A target maximum zone-centre phonon frequency without LO shift among crystals of space group Pm that contain phosphorus

Question: which of 11 crystals of space group Pm that contain phosphorus has a maximum zone-centre phonon frequency without LO shift of 314.5 cm⁻¹, within 10.0 cm⁻¹? We calculate the maximum zone-centre phonon frequency without LO shift with PET-OMat-S in UPET 0.3.1, one candidate at a time.

For every candidate, the volume per atom is available from earlier calculations. They are listed below.

```
candidate   volume per atom (Å³)
FeMoPbP                    16.76
MnRhB2P2                   11.14
Al6As5P                    23.07
In3BAs2P2                  23.73
Al4SbAs2P                  24.34
Ta2CrMoP4                  15.02
Ga4Sb2AsP                  26.14
Si3Ge3P8                   21.92
Ta2WMoP4                   15.46
AlGaSbP                    25.31
Al4In4P3N5                 16.65
```

Earlier results for crystals of space group Pm that contain phosphorus show that those with a larger volume per atom mostly have a lower maximum zone-centre phonon frequency without LO shift. That guides the choice here.

1. We start with MnRhB2P2, which gives 647.9 cm⁻¹.
2. Too high, so we go to a larger volume per atom: AlGaSbP (25.31 Å³), which gives 403.8 cm⁻¹.
3. Too high. So next a crystal with a larger volume per atom: Ga4Sb2AsP, whose volume per atom is 26.14 Å³. It gives 314.2 cm⁻¹.

This is the crystal that was sought, with a value matching 314.5 cm⁻¹.